This search determines the biaxial strain in the (010) plane that brings the mean nearest-neighbour distance of NbW2MoSi8 (P2/m) to 2.602 Å, within 0.001 Å. Calculations use LDA and are performed in VASP. Runs are available only at the following settings: 0, +0.75, +1.5 and +2.25 %.

The initial calculation at +1.5 % yields 2.619 Å. The current result is too high. It is known that stretching a crystal usually moves its atoms apart. Accordingly, 0 % is chosen next. Result: 2.602 Å. This value lies within the tolerance around the target of 2.602 Å, so the search stops here.